Worked exercise: searching crystals of space group I-4m2 that contain sulfur for a given minimum direct gap

The task is to find, among 10 crystals of space group I-4m2 that contain sulfur, a crystal with a minimum direct gap of 0.54 eV, within 0.06 eV. The minimum direct gap is computed for one candidate after another, using PBEsol in Quantum ESPRESSO.

The following table lists the mean atomic mass of each candidate, which is known beforehand.

```
candidate   mean atomic mass (u)
MgZn2SeS2                   49.7
Zn2CdSeS2                   64.4
Zn5TeSe2S2                  67.7
LiZnAgS2                    48.9
Hg3Pb2S5                   117.6
Mg5Se4S                     46.9
Cd3Se2S                     87.9
MgHg2SeS2                   94.8
ZrSO                        46.4
ZnCd2SeS2                   72.2
```

We can use a trend found in earlier results for crystals of space group I-4m2 that contain sulfur. In these crystals, the minimum direct gap is mostly smaller where the mean atomic mass is higher. That guides our choice.

First we take MgHg2SeS2. Its minimum direct gap is 0.16 eV. We are below the target. We therefore move to a lower mean atomic mass. The candidate Cd3Se2S has 87.9 u and gives 0.58 eV. This is within the tolerance. So this crystal is the one we were looking for.